For YC2 (I4/mmm), the question is at which pressure the c-axis product of resistivity and mean free path reaches 7.76 ×10⁻¹⁶ Ω m², within 0.02 ×10⁻¹⁶ Ω m². Calculations with r2SCAN in VASP answer it one run at a time. The calculations can only be carried out at a fixed set of settings, namely 0, 3, 6 and 12 GPa.

The search opens at 0 GPa, with a result of 8.23 ×10⁻¹⁶ Ω m².
The first run already used a setting at one end of the available range, and its result came out too high. That leaves only settings on one side to try, so the next run uses 3 GPa. It gives 7.93 ×10⁻¹⁶ Ω m².
If the result changed in a straight line, the target would lie at about 4.7 GPa. The run at 6 GPa, the nearest available setting, gives 7.85 ×10⁻¹⁶ Ω m².
A straight line through the last two runs reaches the target at about 9.4 GPa. The nearest available setting is 12 GPa, which gives 7.77 ×10⁻¹⁶ Ω m².
With this, the target of 7.76 ×10⁻¹⁶ Ω m² is met within the tolerance, and no further runs are needed.